For CoSi2 (fluorite), which pressure gives a volume per atom of 12.1 Å³ within 0.1 Å³? Calculations with PBE in CP2K 2026.2 answer this. Results can be obtained only for 0, 3, 6 and 12 GPa.

Run 1 at 0 GPa gives 12.8 Å³. It is known that pressure lowers the volume per atom. The value is too high, so 3 GPa is the next setting. It gives 12.6 Å³.

By a straight line through the last two results, the target lies at about 10.5 GPa. Closest setting: 12 GPa. It gives 12.1 Å³. That meets the target of 12.1 Å³ within the tolerance. No further runs are needed.